We have 11 crystals that contain tantalum and want the one whose volume per atom is 16.80 Å³, give or take 0.50 Å³. Using PBE in the unnamed plane-wave code, we compute the volume per atom candidate by candidate.

Each candidate's mean atomic mass is known in advance, and the table lists it.

| candidate | structure | mean atomic mass (u) |
|---|---|---|
| CaTa3AlSi3O16 | P1 | 39.59 |
| TaSb | P4/mmm | 151.35 |
| TaSi6 | Fm-3m | 49.92 |
| TaO5 | P6/mmm | 43.49 |
| ScTa3F | P4/mmm | 121.36 |
| Ta2Ga | I4/mmm | 143.87 |
| TaSi3 | I4/mmm | 66.30 |
| Ta3WN2 | P6/mmm | 125.78 |
| Cs2Ta | P6/mmm | 148.92 |
| TaTlH4 | P4/mmm | 64.89 |
| SrTa2O2 | P6/mmm | 96.30 |

The choice is guided by earlier results for crystals that contain tantalum, in which those with a higher mean atomic mass mostly have a larger volume per atom. The first candidate, Ta3WN2, comes out at 13.65 Å³. Too low, so we move to a higher mean atomic mass and try Ta2Ga (143.87 u), which gives 17.30 Å³. Close enough to 16.80 Å³. This crystal is the one we were after.